Finding the shear strain between [110] and [001] that gives TiCu (P4/nmm) a desired mean nearest-neighbour distance

At which shear strain between [110] and [001] does the mean nearest-neighbour distance of TiCu (P4/nmm) come to 2.545 Å, within 0.001 Å? We settle this by calculations with PBEsol in the unnamed plane-wave code. Calculations are available only at the following settings: 0, +0.75, +1.5 and +2.25 %.

A first calculation at 0 % yields 2.565 Å.

Starting at the limit of the range, the first run gave too high a value. The remaining settings all lie on one side of it. Of these, +0.75 % comes next. Its run gives 2.555 Å.

The last two runs, joined by a straight line, suggest about +1.50 %. We therefore try +1.5 %, the nearest available setting, which gives 2.545 Å.

The result at +1.5 %, 2.545 Å, is close enough to 2.545 Å, so we stop here after three runs.